### The biaxial strain in the (010) plane required for a chosen density in HfO2 (P2_1/c)

The problem is to find the biaxial strain in the (010) plane at which the density of HfO2 (P2_1/c) reaches 10.42 g/cm³, within 0.01 g/cm³. Calculations with PET-OMAD-S in UPET 0.3.1 are used to answer it. Runs may be carried out at -1, -0.5, 0, +0.5 and +1 %, and at no other settings.

The first run, at 0 %, gives 10.28 g/cm³.

Because stretching a crystal usually lowers its density, a result that is too low tells us on which side of the current setting to look. The next run uses -1 % and yields 10.42 g/cm³. This lies within the tolerance of the target, and the search ends here after two runs.